Which of these 11 crystals that contain zinc has a shear modulus of 11.70 GPa, within 1.00 GPa? We calculate the shear modulus one candidate at a time with MACE-MPA-0+D3(BJ) in MACE 0.3.16.

Here is the volume per atom of each candidate, as found in earlier calculations.

\begin{tabular}{lrr}
\hline
candidate & structure & volume per atom (Å³) \\
\hline
ZnIn6SiN8 & Pm & 14.6 \\
ZnSe & P4/nmm & 22.7 \\
Zn3In3AsP2Te3 & Cm & 27.5 \\
Mg3Zn2CdO6 & P3m1 & 12.6 \\
Zn5CdSe2S4 & Cm & 21.4 \\
ZnAlGaO4 & Imma & 10.1 \\
Mg5ZnHg2Te4S4 & P1 & 27.6 \\
ZnCdBi4O12 & Pm & 14.1 \\
ZnCdSiO4 & I2\_12\_12\_1 & 12.8 \\
Mg2ZnCd5O8 & Pm & 14.7 \\
TiZnAs2S8 & C2 & 21.8 \\
\hline
\end{tabular}

Earlier results for crystals that contain zinc show that those with a larger volume per atom mostly have a lower shear modulus. We use this to choose the next candidate. The first candidate is ZnAlGaO4, and its shear modulus comes out as 85.22 GPa. Above the target, so a larger volume per atom is next: Mg5ZnHg2Te4S4 with 27.6 Å³. Result: 11.08 GPa. The search stops with this crystal, since it is the one we were looking for.